### Determination of the biaxial strain in the (0001) plane at which BN (P-6m2) attains a prescribed band gap

The task is to find the biaxial strain in the (0001) plane at which the band gap of BN (P-6m2) reaches 4.093 eV, within 0.020 eV. This is answered by calculations with LDA in CP2K. The settings for which runs can be made are limited to 0, +1, +2 and +3 %. Values between or beyond these cannot be calculated.

A first run is made at 0 %. It gives 4.242 eV. The first run, at the extreme setting, gave a value that was too high, which leaves only one direction open. The run at +2 % comes next and yields 4.134 eV.

A straight line through the last two runs reaches the target at about +2.8 %. The nearest available setting is +3 %, which gives 4.056 eV. Neither +2 % nor +3 % gives a result within the tolerance, although the target of 4.093 eV lies between them and they are neighbours among the available settings. The nearer one is +3 %, with 4.056 eV. By linear interpolation, the target would be reached at about +2.5 %.

The following table records each of the runs described above, in the order in which they were made.

```
strain (%),band gap (eV)
0,4.242
2,4.134
3,4.056
```